The task is to find the pressure at which Li3P (P6_3/mmc) has a minimum direct gap of 3.16 eV, within 0.01 eV. The runs use TASK in GPAW 26.7.0. The crystal structures were relaxed beforehand with another method, r2SCAN. The setting must be one of 0, 3, 6, 9 and 12 GPa, as no other runs are possible.

A first calculation at 12 GPa yields 3.02 eV. Result of the first run: too low, at an extreme setting. That leaves the settings on one side only. Next: 9 GPa, which gives 3.05 eV.

The straight line through the last two points meets the target near -2.0 GPa. Next, then, is 0 GPa, with 3.20 eV. From the last two runs, a linear estimate gives about 2.4 GPa. Of the settings available, 3 GPa is nearest: 3.17 eV. Here the result meets the target of 3.16 eV within the tolerance, and the search is finished.